Among 13 crystals of three elements, one is sought whose density equals 4.43 g/cm³ to within 0.30 g/cm³. Calculations with PBEsol in VASP are made for a single candidate at a time.

Each candidate's mean atomic mass is known beforehand and is given in the table below.

```
candidate     structure  mean atomic mass (u)
Hg2TeSe           I-42d                151.94
Cd3Te2Se          P-6m2                111.90
MnCoSe     half-Heusler                 64.28
CaPbH4           Pmn2_1                 41.88
BeCd3O4            P3m1                 51.28
GaIn5As6          P-4m2                 91.11
Co2RhIr              Cm                103.25
In2Ni3Pd          P-6m2                 85.36
LiIn2Ag           F-43m                 86.11
InAuBi           P4/nmm                173.59
Ca2AsI             R-3m                 70.49
GaCuSe2            P3m1                 72.80
Al5InN6              R3                 27.81
```

For crystals of three elements, previous results indicate that the density is mostly higher where the mean atomic mass is higher, and the search makes use of this.

A first calculation, for BeCd3O4, returns 6.20 g/cm³.

Since the result is above the target, Al5InN6 is chosen next for its lower mean atomic mass of 27.81 u. Its result is 4.12 g/cm³.

A straight line through the two most recent results gives an estimated mean atomic mass of 31.31 u for the target. CaPbH4, whose mean atomic mass of 41.88 u is the nearest available, gives 5.63 g/cm³.

On the basis of the search rule and the values obtained, the required mean atomic mass lies between 27.81 u and 41.88 u. None of the candidates not yet calculated has a mean atomic mass in this interval, and the search therefore stops here. The nearest value obtained was 4.12 g/cm³, for Al5InN6.